The question here is at which biaxial strain in the (001) plane the mean nearest-neighbour distance of Si5Ge2C3 (Imm2) reaches 2.043 Å, within 0.001 Å. I answer it with calculations using PET-OMat-S in UPET. The calculations can be set up at 0, +1, +2 and +3 %, and at no other settings.

I start at 0 %, which gives 2.023 Å. The value so far is too low. Since stretching a crystal usually moves its atoms apart, the next run moves to +2 %, which gives 2.037 Å. From the last two runs, a linear estimate gives +2.9 %. The closest setting available is +3 %, and it gives 2.043 Å. With this result inside the tolerance, the search is complete after three runs.

The runs described so far are listed below in the order in which they were done.

| strain (%) | mean nearest-neighbour distance (Å) |
|---|---|
| 0 | 2.023 |
| 2 | 2.037 |
| 3 | 2.043 |